Exercise: at which biaxial strain in the (100) plane does the density of Si3Ge (P-4m2) reach 3.003 g/cm³, within 0.008 g/cm³? Calculations with PBE in GPAW 26.7.0 answer this. Only the settings 0, +1.2, +2.4 and +3.6 % can be used for runs.

We begin at 0 % and obtain 3.061 g/cm³. The value is too high. We know that stretching a crystal usually lowers its density, so +1.2 % is the setting to try, and it yields 3.005 g/cm³. Close enough to 3.003 g/cm³, within the tolerance. Done.